## Selecting among crystals of space group Fd-3m by elastic constant C11

Which of 13 crystals of space group Fd-3m has an elastic constant C11 of 127 GPa, within 5 GPa? To answer this, the elastic constant C11 is calculated for one candidate at a time with PET-MAD-S 1.6 in UPET 0.3.1. Previous calculations give the mean nearest-neighbour distance for each of the candidates. These values are set out in the table that follows.

```
candidate  mean nearest-neighbour distance (Å)
LiTl                                     3.054
WS2                                      2.424
AlCd                                     2.937
Ga3Te4                                   2.736
LiAl                                     2.743
SiO2                                     1.602
TiS2                                     2.427
LiGa                                     2.676
Al3Te4                                   2.716
V2Pb2O7                                  1.994
CsW2S6                                   2.514
HfS2                                     2.549
Zn3O4                                    1.974
```

The choice is guided by earlier results for crystals of space group Fd-3m: within that group, those with a larger mean nearest-neighbour distance mostly show a lower elastic constant C11. The search starts with TiS2, which gives 85 GPa. The value is too low. A crystal with a smaller mean nearest-neighbour distance is taken next, V2Pb2O7 (1.994 Å), and gives 241 GPa. Joining the last two results by a straight line gives a mean nearest-neighbour distance of about 2.310 Å for the target. WS2, with 2.424 Å, is the closest of those remaining and gives 130 GPa. Being within the tolerance, this crystal satisfies the search, and no further candidates are examined.